Search among crystals of three elements for a given Debye temperature

Out of 14 crystals of three elements, I want one whose Debye temperature comes to 270.2 K within 10.0 K. The calculations use SevenNet-l3i5 in SevenNet, and I do them for one candidate at a time. Earlier calculations give the mean nearest-neighbour distance for each candidate, as follows.

| candidate | structure | mean nearest-neighbour distance (Å) |
|---|---|---|
| Ta5NbFe7 | R3m | 2.5652 |
| Ta6FeNi | Pm-3 | 2.6227 |
| CrCoTe2 | P-3m1 | 2.6955 |
| GeSb2O6 | R3 | 1.9947 |
| FeCoNi | Imm2 | 2.4620 |
| Ce2SnO6 | P-3m1 | 2.2764 |
| Zn3CuO4 | Cm | 1.9873 |
| BaNbO3 | cubic perovskite | 2.2493 |
| AsNO | I2_12_12_1 | 1.7670 |
| In4As3P | Amm2 | 2.6346 |
| Na2ZnTe2 | P2_1/c | 2.8487 |
| Y3TaO7 | Cmmm | 2.1108 |
| Ni2IrSi6 | I4/mmm | 2.3692 |
| Nb2BC | R-3m | 2.2649 |

Earlier results for crystals of three elements show that those with a larger mean nearest-neighbour distance mostly have a lower Debye temperature. This relation guides the choice among the candidates.

The first candidate is Ta5NbFe7, with a Debye temperature of 332.2 K.

Since the result is above the target, I picked a crystal with a larger mean nearest-neighbour distance: CrCoTe2, at 2.6955 Å. It gives 248.6 K.

A linear estimate from the last two results points to a mean nearest-neighbour distance near 2.6618 Å. The closest remaining crystal is In4As3P, at 2.6346 Å, which gives 232.9 K.

Contrary to the rule, In4As3P ends up further from the target. Mean nearest-neighbour distance does not decide everything, and the search goes on. Since the result is below the target, I picked a crystal with a smaller mean nearest-neighbour distance: Ta6FeNi, at 2.6227 Å. It gives 276.7 K.

This is the crystal I was looking for, so the search ends here.